## Zn2GeSnO6 (R3): finding the biaxial strain in the (0001) plane that gives a target volume per atom

This section finds the biaxial strain in the (0001) plane that gives Zn2GeSnO6 (R3) a volume per atom of 11.23 Å³, within 0.02 Å³. All runs used MACE-MPA-0 as implemented in MACE. Only 0, +0.75, +1.5 and +2.25 % are available as settings for the runs.

At 0 %, the result is 11.13 Å³.

It is known that stretching a crystal usually gives it more volume. The result so far was too low, so the next setting was +1.5 %. This gave 11.35 Å³.

From a straight line through the last two results, the target lies at about +0.68 %. At +0.75 %, the closest setting, the value is 11.24 Å³.

The target was 11.23 Å³, and this result is within the tolerance. The search ended after three runs.